### Searching crystals of space group Pmmm that contain molybdenum for a target density

Among 10 crystals of space group Pmmm that contain molybdenum, the workflow searches for one with a density of 9.863 g/cm³ within 0.400 g/cm³. The density is obtained from PBE calculations in GPAW 26.7.0, one candidate at a time. The following table gives the mean atomic mass of every candidate, which is known in advance.

```
candidate   mean atomic mass (u)
CoNiMo2                    77.38
ReW6Mo                    173.15
NbCoRuMo                   87.21
MoSnO4F2                   39.58
W3MoO12                    52.47
NbV2MoO8                   34.89
HfTiMo2O8                  45.52
TiAlCoMo                   57.43
HfTaMo2Si4                 82.96
TaW2Mo                    161.15
```

For crystals of space group Pmmm that contain molybdenum, earlier results indicate that the density is mostly higher where the mean atomic mass is higher. The search uses this to decide which candidate to try. The search begins with NbV2MoO8, which gives 5.269 g/cm³. The last result falls short of the target, so HfTaMo2Si4 is calculated next, with a higher mean atomic mass of 82.96 u. It gives 8.846 g/cm³. From the last two points, a straight line predicts a mean atomic mass of roughly 96.63 u. The nearest remaining crystal is NbCoRuMo, with 87.21 u. It yields 10.039 g/cm³. This crystal is the one that was looked for, so the search ends here.